To identify the biaxial strain in the (001) plane giving a density of 6.02 g/cm³ (tolerance 0.01 g/cm³) for BaTiO3 (cubic perovskite), we performed PBE calculations in VASP at several settings. Runs are available at -0.8, 0, +0.8 and +1.6 % and at no other settings.

The first run, at 0 %, gives 5.96 g/cm³. The current value is too low. As stretching a crystal usually lowers its density, the appropriate next setting is -0.8 %, and this yields 6.02 g/cm³. This lies within the tolerance, and the search ends here.